We are looking among 12 crystals that contain cobalt for one with a net spin moment per atom outside the frozen 4f shells of 0.159 μB, give or take 0.030 μB. Candidates are calculated one by one with PBE in VASP. Here is the volume per atom of each candidate, taken from earlier calculations:

\begin{tabular}{lr}
\hline
candidate & volume per atom (Å³) \\
\hline
Sm6InCo2 (Immm) & 26.7 \\
Ho2Co3Ge5 (C2/c) & 16.2 \\
Li4Er4Co7Ni3 (R-3m) & 14.3 \\
Pr2Fe3CoSi4 (P4mm) & 15.8 \\
DyTiCo11 (Imm2) & 12.4 \\
NdV6Co6 (P6/mmm) & 13.0 \\
DyGa2Fe2Co (P6/mmm) & 15.4 \\
ErAl3Co8 (P3m1) & 12.9 \\
Sm4Al3Co4Sn (P6\_3mc) & 19.7 \\
SmCdCoCu4 (R-3m) & 15.7 \\
HoCo3Si7 (R-3c) & 13.4 \\
SmCo2Si (Pnma) & 15.6 \\
\hline
\end{tabular}

Earlier results for crystals that contain cobalt show that a larger volume per atom mostly goes with a smaller net spin moment per atom outside the frozen 4f shells. We use that to guide the choice. First up is DyTiCo11, with a net spin moment per atom outside the frozen 4f shells of 1.152 μB. Above target, so on to Sm4Al3Co4Sn, where the volume per atom is larger (19.7 Å³). It gives 0.000 μB. We fell short, so the next pick has a smaller volume per atom. That is Ho2Co3Ge5, with 16.2 Å³, giving 0.056 μB. That is too low, so we move to a crystal with a smaller volume per atom: SmCo2Si, at 15.6 Å³. It gives 0.208 μB. That is too high, so we move to a crystal with a larger volume per atom: Pr2Fe3CoSi4, at 15.8 Å³. It gives 0.157 μB. That matches the target of 0.159 μB, and the search ends with this crystal.